## Matching a target band gap within a set of crystals of space group Immm

We search 8 crystals of space group Immm for a crystal with a band gap of 1.335 eV, accepting deviations up to 0.030 eV. Each candidate is calculated separately with rev-vdW-DF2 in CP2K. The candidates are listed below together with their mean atomic mass, which is known beforehand.

| candidate | mean atomic mass (u) |
|---|---|
| YAl2N3 | 30.8 |
| YSc2N3 | 36.8 |
| YGa2N3 | 45.1 |
| Sr2PdO3 | 54.9 |
| Zn3Se2S | 64.4 |
| YIn2N3 | 60.1 |
| TaPd2 | 131.3 |
| VW2Si6 | 65.2 |

Among crystals of space group Immm, a higher mean atomic mass has in earlier results mostly gone together with a smaller band gap. The search uses this to decide which candidate to try.

We begin with YSc2N3, and the calculation gives 0.000 eV.

Because the last result is too low, we move to YAl2N3, whose mean atomic mass of 30.8 u is lower. The calculation yields 1.320 eV.

Since the value falls inside the tolerance, the search ends here with this crystal as the one sought.